In this section I look among 13 crystals that contain gallium for one whose band gap is 3.977 eV, to within 0.200 eV. Each candidate was calculated in turn with HSEsol, using VASP. The crystal structures used here had previously been relaxed with r2SCAN. The candidates and their known mean atomic masses are as follows.

```json
[
  {"candidate": "Al2GaInN4 (Pm)", "mean atomic mass (u)": 37},
  {"candidate": "GaInS3 (P6_3/mmc)", "mean atomic mass (u)": 56},
  {"candidate": "AlGa2In3Sb6 (Cm)", "mean atomic mass (u)": 103},
  {"candidate": "Ga2In2AsP3 (Cm)", "mean atomic mass (u)": 67},
  {"candidate": "YSc2GaN4 (Cm)", "mean atomic mass (u)": 38},
  {"candidate": "AlGa2As2N (P3m1)", "mean atomic mass (u)": 55},
  {"candidate": "Ga2SbN (P3m1)", "mean atomic mass (u)": 69},
  {"candidate": "Al3Ga3PN5 (P3m1)", "mean atomic mass (u)": 33},
  {"candidate": "AlGa6InN8 (Cm)", "mean atomic mass (u)": 42},
  {"candidate": "GaIn3Sb2As2 (Cm)", "mean atomic mass (u)": 101},
  {"candidate": "Ga2O3 (C2/m)", "mean atomic mass (u)": 37},
  {"candidate": "ScAl2GaO6 (Imm2)", "mean atomic mass (u)": 26},
  {"candidate": "ScAl3Ga4N8 (Pm)", "mean atomic mass (u)": 32}
]
```

For crystals that contain gallium, previous results indicate that the band gap is mostly smaller when the mean atomic mass is higher. This tells me which candidate to take next.

A first calculation, for Ga2In2AsP3, gives 1.377 eV. The result is below the target. Moving to a lower mean atomic mass, I took ScAl3Ga4N8, at 32 u, which gives 3.961 eV. This is the crystal I was looking for, so the search ends here, after two runs.